We want to find the thickness of a film with (11-20) faces at which AuSnBi (P3m1) has a work function of 4.309 eV, give or take 0.010 eV. The runs use PBEsol in GPAW 26.7.0. Only the settings 4.2, 6.3, 8.4 and 10.5 Å can be computed, and the search is restricted to these values.

The search begins at 6.3 Å, with a result of 4.330 eV.

Since the result is too high and the direction is not yet known, a second run follows at 8.4 Å, giving 4.304 eV.

Since this is within the tolerance, we stop here.